Screening crystals of space group P3m1 that contain nitrogen for a particular maximum zone-centre phonon frequency without LO shift

Which of 9 crystals of space group P3m1 that contain nitrogen has a maximum zone-centre phonon frequency without LO shift of 480.9 cm⁻¹, within 10.0 cm⁻¹? The maximum zone-centre phonon frequency without LO shift is calculated with PBE in VASP, one candidate at a time.

The mean atomic mass is already known for each candidate and is listed in the following table.

| candidate | mean atomic mass (u) |
|---|---|
| HfMoCN | 75.1 |
| AlGa2N3 | 34.7 |
| YAl2GaN4 | 33.6 |
| HgSnPN | 91.1 |
| Al2GaBN4 | 23.8 |
| YAl2InN4 | 39.2 |
| In2AsN | 79.6 |
| Al2InN3 | 35.1 |
| CdGeN2 | 53.3 |

For crystals of space group P3m1 that contain nitrogen, earlier work suggests a general tendency: where the mean atomic mass is higher, the maximum zone-centre phonon frequency without LO shift is mostly lower. The search makes use of this.

Beginning with CdGeN2, the maximum zone-centre phonon frequency without LO shift is found to be 784.5 cm⁻¹.

With the value above the target, In2AsN is chosen for its higher mean atomic mass of 79.6 u. Its result is 484.0 cm⁻¹.

The result identifies this crystal as the one sought, which concludes the search.